Among 9 crystals of space group R3m that contain phosphorus, the search looks for a volume per atom of 15.78 Å³, within 0.60 Å³. Each candidate is calculated in turn with PET-OMat-S in UPET 0.3.1.

The mean atomic mass of each candidate is already known:

```
candidate    mean atomic mass (u)
Ga2AsP                         61
GaB3SbP3                       40
Al7Sb2As2P3                    48
AlGa3As2P2                     56
Al2AsP                         40
K4HgAsP                        66
Hg2PCl                        117
InB4PN4                        25
In2AsP                         84
```

Earlier results for crystals of space group R3m that contain phosphorus show that those with a higher mean atomic mass mostly have a larger volume per atom. This guides the choice here.

K4HgAsP is run first and yields 37.91 Å³. That is too high, so a crystal with a lower mean atomic mass is next: GaB3SbP3, at 40 u. It gives 15.42 Å³. This is the crystal that was sought, and the search ends.